Which biaxial strain in the (0001) plane yields a band gap of 0.70 eV (within 0.01 eV) for WMoSe4 (P-6m2)? We answer with LDA calculations in GPAW. Runs are possible at -1, 0, +1 and +2 %, and at no other setting.

The search begins at +1 %, which gives 0.73 eV.

Since the value is too high and the direction unknown, we add a run at +2 %. It returns 0.70 eV. With this run the target 0.70 eV is met within the tolerance. The search is complete after two runs.